A crystal with a chosen band gap among crystals of three elements

Which of these 9 crystals of three elements comes to a band gap of 2.897 eV, within 0.100 eV? Each is calculated in turn with LDA using GPAW. The structures used here had first been relaxed with r2SCAN. Each candidate's mean atomic mass is already available, as listed here.

| candidate | structure | mean atomic mass (u) |
|---|---|---|
| TiSiO4 | F-43m | 23.32 |
| HfNi2Si2 | I4/mmm | 70.41 |
| TiSiO4 | Pmc2_1 | 23.32 |
| InPO4 | Pnma | 34.96 |
| In2HgTe4 | I-4 | 134.38 |
| Cd2TeSe | P4/nmm | 107.85 |
| Sr2HgN2 | I4/mmm | 80.77 |
| AlGaO3 | Pnma | 28.94 |
| HfTiN2 | C2/m | 63.59 |

Earlier results for crystals of three elements show that those with a higher mean atomic mass mostly have a smaller band gap. This guides the choice among the candidates.

Starting with TiSiO4 (F-43m), we obtain a band gap of 3.897 eV. Since the value exceeds the target, InPO4 follows, with a higher mean atomic mass of 34.96 u. It yields 2.924 eV. With a value this close to the target of 2.897 eV, this crystal is the answer, found after two runs.